**Searching crystals of space group I4/mmm for a wanted bulk modulus**

We search 11 crystals of space group I4/mmm for a bulk modulus of 119.9 GPa, within 6.0 GPa, using PET-OMat-S calculations in UPET, one candidate after another.

From earlier calculations, the volume per atom is already known for each candidate:

| candidate | volume per atom (Å³) |
|---|---|
| Rb5Cd2As3 | 34.811 |
| ZrHf4C5 | 12.633 |
| HfTi5Cr2N8 | 9.766 |
| La2FeO4 | 13.928 |
| LaMn4Ga8 | 16.089 |
| YSc2AlN4 | 11.767 |
| CoCu2 | 11.518 |
| In8CoCuPd2 | 21.595 |
| TiAl4Co6Mo | 12.083 |
| AlCu8 | 12.056 |
| Zr2Pd | 20.133 |

In earlier results for crystals of space group I4/mmm, crystals with a larger volume per atom mostly show a lower bulk modulus. That is the rule used here to select candidates.

First, LaMn4Ga8 is calculated, giving 74.9 GPa. Too low. A smaller volume per atom is needed, so CoCu2 (11.518 Å³) is next, giving 160.1 GPa. From a linear estimate based on the last two results, the target lies near a volume per atom of 13.675 Å³. We take La2FeO4 (13.928 Å³) and get 117.0 GPa. That is within the tolerance, so this crystal is the answer, found after three runs.